I want to know at which strain along [110] under uniaxial stress the band gap of SiC (zinc blende) reaches 1.163 eV, within 0.010 eV. I answer this with PBEsol calculations in FLEUR. The available runs cover -2.4, -1.6, -0.8 and 0 % and nothing in between.

I start at 0 % and get 1.243 eV. My first run used a setting at one end of the available range, and the value came out too high. That left only the settings on one side. I ran -1.6 % next, and it gave 1.072 eV. By a linear estimate from the last two runs, the target lies near -0.75 %. I run the closest available setting, -0.8 %, and get 1.159 eV. That is close enough, so no further runs were needed.